**Finding a crystal with a chosen band gap among films with (11-20) faces that contain nitrogen**

Which of 10 films with (11-20) faces that contain nitrogen has a band gap of 2.04 eV, within 0.09 eV? The band gap is calculated with r2SCAN in VASP, one candidate at a time. The table below lists the mean nearest-neighbour distance for each candidate, taken from earlier calculations.

| candidate | crystal structure | film | mean nearest-neighbour distance (Å) |
|---|---|---|---|
| AlBPN(11-20) | P3m1 | 6.3 Å | 1.69 |
| NaCNO(11-20) | R3m | 6.9 Å | 1.48 |
| ScBN2(11-20) | P3m1 | 4.6 Å | 1.63 |
| TaMoCN(11-20) | P-6m2 | 4.4 Å | 2.07 |
| AlGaPN(11-20) | P3m1 | 8.7 Å | 2.00 |
| TaWN2(11-20) | P-6m2 | 4.3 Å | 2.10 |
| GaInN2(11-20) | R-3m | 7.8 Å | 2.09 |
| Sc3AlN4(11-20) | R-3m | 4.7 Å | 2.06 |
| AlBSbN(11-20) | P3m1 | 3.4 Å | 1.72 |
| ZrHf2CN(11-20) | R3m | 8.1 Å | 2.14 |

For films with (11-20) faces that contain nitrogen, earlier results suggest that the band gap tends to be smaller when the mean nearest-neighbour distance is larger. We let this guide the search.

1. A calculation for GaInN2(11-20) comes first and yields 0.00 eV.
2. The value falls short, which points to a crystal with a smaller mean nearest-neighbour distance. For AlBSbN(11-20) (mean nearest-neighbour distance 1.72 Å) the calculation yields 2.03 eV.

This is the crystal we were looking for, so the search ends after two runs.